Which of 11 films that contain gallium has a surface energy of 0.313 J/m², within 0.060 J/m²? The surface energy is calculated with PBEsol in the unnamed code for one candidate at a time. Earlier calculations give the following values of mean nearest-neighbour distance for the candidates.

```json
[
  {"candidate": "AlGa3InP5(11-20)", "crystal structure": "R3m", "film": "3.9 Å", "mean nearest-neighbour distance (Å)": 2.31},
  {"candidate": "GaPt(110)", "crystal structure": "P2_13", "film": "3.5 Å", "mean nearest-neighbour distance (Å)": 2.48},
  {"candidate": "GaInAsP(010)", "crystal structure": "Cm", "film": "6.1 Å", "mean nearest-neighbour distance (Å)": 2.43},
  {"candidate": "AgGaS2(110)", "crystal structure": "I-42d", "film": "10.0 Å", "mean nearest-neighbour distance (Å)": 2.30},
  {"candidate": "NaLiGa8(010)", "crystal structure": "C2/m", "film": "4.2 Å", "mean nearest-neighbour distance (Å)": 2.61},
  {"candidate": "Sc3GaIn2N6(010)", "crystal structure": "C2/m", "film": "9.6 Å", "mean nearest-neighbour distance (Å)": 2.11},
  {"candidate": "VGaC2(11-20)", "crystal structure": "P3m1", "film": "5.1 Å", "mean nearest-neighbour distance (Å)": 1.86},
  {"candidate": "Ga4CdBi4S(010)", "crystal structure": "R3m", "film": "8.9 Å", "mean nearest-neighbour distance (Å)": 2.62},
  {"candidate": "Ga3Ir(100)", "crystal structure": "P4_2/mnm", "film": "16.2 Å", "mean nearest-neighbour distance (Å)": 2.44},
  {"candidate": "AlGa4InAs6(010)", "crystal structure": "Cm", "film": "6.1 Å", "mean nearest-neighbour distance (Å)": 2.46},
  {"candidate": "GaNi7P2(100)", "crystal structure": "I4/mmm", "film": "3.6 Å", "mean nearest-neighbour distance (Å)": 2.22}
]
```

Earlier results for films that contain gallium show that those with a larger mean nearest-neighbour distance mostly have a lower surface energy. This guides the choice of candidates. The first candidate is VGaC2(11-20), with a surface energy of 1.512 J/m². Too high. Next is AgGaS2(110), with the larger mean nearest-neighbour distance of 2.30 Å, giving 0.429 J/m². A straight line through the last two results puts the target at a mean nearest-neighbour distance of about 2.35 Å. Nearest among those left: AlGa3InP5(11-20) (2.31 Å), giving 0.667 J/m². The result for AlGa3InP5(11-20) moved away from the target, against the rule of thumb. Mean nearest-neighbour distance is not all that counts. The search continues. A candidate with a larger mean nearest-neighbour distance should bring the value down. The next one is Ga3Ir(100), whose mean nearest-neighbour distance is 2.44 Å, and it gives 1.603 J/m². Against the rule of thumb, Ga3Ir(100) lies further from the target. So mean nearest-neighbour distance does not decide alone. The search goes on. A candidate with a larger mean nearest-neighbour distance should bring the value down. The next one is Ga4CdBi4S(010), whose mean nearest-neighbour distance is 2.62 Å, and it gives 0.347 J/m². This crystal satisfies the search for 0.313 J/m². Total: five runs.